Sought is the pressure at which Ga2B2AsN3 (Pmm2) has a density of 4.24 g/cm³, within 0.02 g/cm³. Calculations with rVV10 in the unnamed plane-wave code are used. The settings available for runs are limited to 0, 1, 2, 3 and 4 GPa.

At 1 GPa, a value of 4.03 g/cm³ is obtained. It is known that pressure raises the density. With the current value too low, 3 GPa was therefore chosen next, and 4.24 g/cm³ was obtained. This is within the tolerance, and the search ends.